The question is which pressure brings the mean nearest-neighbour distance of FeSi (P2_13) to 2.2309 Å, with a tolerance of 0.0020 Å. It is answered with r2SCAN calculations in GPAW. No runs can be made at settings other than 0, 4, 8, 12 and 16 GPa.

The search begins at 12 GPa, which gives 2.2388 Å. The next run uses 16 GPa and gives 2.2306 Å. It was chosen because the value so far is too high and pressure usually brings the atoms closer together. This is within the tolerance, and the search ends here. The exact target of 2.2309 Å lies at about 15.85 GPa when interpolated between the runs.